The minimum direct gap of Zr4HfO10 (R-3m) should come to 3.69 eV, within 0.01 eV. The pressure that achieves this is sought with PBE in SIESTA 5.4.2. Runs are possible only at 0, 3, 6 and 9 GPa.

A first calculation at 0 GPa returns 3.65 eV.
Run one took an extreme setting and fell short. Settings on one side are all that is left. Trying 6 GPa gives 3.73 eV.
From the last two runs, a linear estimate gives roughly 3.0 GPa. 3 GPa is the nearest setting on offer, and it yields 3.69 eV.
This lies within the tolerance. Done in three runs.

Below, each run from the text above appears in sequence.

```
pressure (GPa)  minimum direct gap (eV)
0                                  3.65
6                                  3.73
3                                  3.69
```